## Biaxial strain in the (0001) plane needed to reach a target mean nearest-neighbour distance for MgZnGe2O6 (R3)

Sought here is the biaxial strain in the (0001) plane that gives MgZnGe2O6 (R3) a mean nearest-neighbour distance of 1.920 Å within 0.002 Å. The values come from PBEsol in VASP. Runs are possible only at -2, -1, 0, +1 and +2 %.

The search begins at 0 %, with a result of 1.903 Å. So far the result is too low. Because stretching a crystal usually moves its atoms apart, the search turns to +1 %. The run there gives 1.913 Å.

Drawing a straight line through the last two points puts the target near +1.7 %, so +2 % comes next and gives 1.924 Å. No setting meets the tolerance. The neighbouring settings +1 % and +2 % bracket the target of 1.920 Å, but neither result lies close enough. Closest is +2 %, at 1.924 Å. A straight line between the two results reaches the target at about +1.6 %.